## Finding the biaxial strain in the (001) plane at which Ba4BiSb (I4mm) reaches a set density

Sought is the biaxial strain in the (001) plane that brings the density of Ba4BiSb (I4mm) to 5.71 g/cm³, to within 0.01 g/cm³, as calculated with PET-MAD-S 1.6 in UPET. Runs can be done only at -2.4, -1.6, -0.8 and 0 %.

Starting at 0 %, the result is 5.57 g/cm³. So far the result is too low, and stretching a crystal usually lowers its density. This points to -0.8 % as the next setting. It gives 5.64 g/cm³. A straight line through the last two runs reaches the target at about -1.60 %. The nearest available setting is -1.6 %, which gives 5.72 g/cm³. Since this lies within the tolerance of the target value, no further runs are needed.